The goal is to find, among 12 crystals of two elements, one with an effective hole mass of 0.30 mₑ ± 0.04 mₑ. Each candidate is calculated with GLLB-SC in GPAW. The geometries used here were relaxed with r2SCAN in a separate step.

Known values of band gap from earlier calculations are collected here for all candidates.

| candidate | structure | band gap (eV) |
|---|---|---|
| CaSe | rock salt | 4.1 |
| NaBr | rock salt | 7.9 |
| Si9Ge | I-4 | 1.0 |
| GeTe | R3m | 0.9 |
| InS | Pnnm | 2.5 |
| BaS | rock salt | 4.5 |
| AuBr | I4_1/amd | 3.4 |
| HgTe | P3_121 | 1.2 |
| ZnF2 | P6_222 | 8.3 |
| Si11Ge | Cm | 0.8 |
| CdO | P4_2/mnm | 1.0 |
| HgS | P3_221 | 2.8 |

The choice of candidate follows a trend seen in earlier results for crystals of two elements: a larger band gap mostly comes with a larger effective hole mass.

First, CaSe is calculated, giving an effective hole mass of 0.49 mₑ. Since the value is too high, we choose AuBr, whose band gap is smaller at 3.4 eV. The result is 0.65 mₑ. Contrary to the rule of thumb, AuBr moved the result away from the target. The band gap alone does not decide. Since the value is too high, we choose HgTe, whose band gap is smaller at 1.2 eV. The result is 0.68 mₑ. The result for HgTe moved away from the target, against the rule of thumb, so the band gap is not all that counts. Since the value is too high, we choose Si11Ge, whose band gap is smaller at 0.8 eV. The result is 0.27 mₑ. This is the crystal the search was looking for.